### Finding a crystal with a given electron affinity among films with (110) faces

Which of 15 films with (110) faces has an electron affinity of 3.48 eV, within 0.10 eV? We calculate the electron affinity one candidate at a time with PBEsol in GPAW. Earlier calculations give the band gap of each candidate, listed below.

```
candidate     crystal structure             film  band gap (eV)
ZnS(110)            zinc blende           17.0 Å            2.3
GaAlAs2(110)             Pmn2_1            3.6 Å            0.3
Cd2TeSe(110)             Pmn2_1            8.0 Å            1.1
ZrSnS4(110)                Imma           10.3 Å            1.1
Rb4HCl3(110)             P4/mmm            6.5 Å            3.0
SiGe(110)           zinc blende  5.9 Å, H-capped            1.4
CuI(110)            zinc blende           10.6 Å            1.6
GaP(110)            zinc blende           13.5 Å            0.9
LiI(110)              rock salt           10.5 Å            3.6
HfSnS4(110)                Imma           10.3 Å            1.1
TiSnSe4(110)               Imma            5.2 Å            0.4
Sc2InN3(110)             I4/mmm            4.5 Å            1.0
Ta2O5(110)                 Cmmm            3.7 Å            2.8
PbSe(110)             rock salt            4.3 Å            1.5
BaTiS4(110)                C2/c           12.7 Å            1.3
```

The choice is guided by earlier results for films with (110) faces: where the band gap is larger, the electron affinity is mostly smaller.

We start with GaP(110), which gives 4.40 eV.

With the result too high, we turn to CuI(110), which has a larger band gap (1.6 eV). Result: 3.11 eV.

A straight line through the last two results puts the target at a band gap of about 1.4 eV. Of the candidates left, SiGe(110) comes nearest with 1.4 eV, and it gives 3.25 eV.

The value lies below the target. Next is Cd2TeSe(110), whose band gap of 1.1 eV is smaller, and it gives 4.38 eV.

The linear estimate from the last two results is a band gap of about 1.3 eV. BaTiS4(110), with 1.3 eV, is nearest among those left and gives 3.51 eV.

With this result, the crystal that was looked for is found after five runs.